Which of these 16 crystals of two elements has a Grüneisen parameter of 0.930, give or take 0.050? One candidate at a time, PBEsol calculations in Quantum ESPRESSO answer that. The table below lists the bulk modulus of each candidate, as known from earlier calculations.

```
candidate	structure	bulk modulus (GPa)
LaY	P4/mmm	34.14
CuBr	wurtzite	55.86
AlAg	R-3m	104.65
Ta3Au	Pm-3n	220.20
PtMo	Pmma	307.32
CaO	rock salt	115.94
La2S3	P-3m1	61.59
AgPd	P4/mmm	159.06
YAl2	cubic Laves	84.56
La2O3	P-3m1	123.83
HfPd2	I4/mmm	182.01
LaAs	rock salt	71.49
TiZn3	Cu3Au type	117.03
Nb3Os	Pm-3n	243.24
SrF2	fluorite	72.89
RuS2	Pa-3	198.23
```

For crystals of two elements, earlier results suggest that a higher bulk modulus usually comes with a larger Grüneisen parameter, so the choice follows that trend. A first run on Ta3Au yields 2.018. That is too high, so a crystal with a lower bulk modulus comes next: LaY, whose bulk modulus is 34.14 GPa. It gives 0.702. Based on a straight line through the previous two results, a bulk modulus of about 66.38 GPa should do it. That makes La2S3 (61.59 GPa) the best choice left, and it gives 1.252. Drawing a straight line through the last two points, the target sits near a bulk modulus of 45.52 GPa. The closest remaining candidate is CuBr at 55.86 GPa, which gives 0.897. Close enough: this is the crystal that was wanted.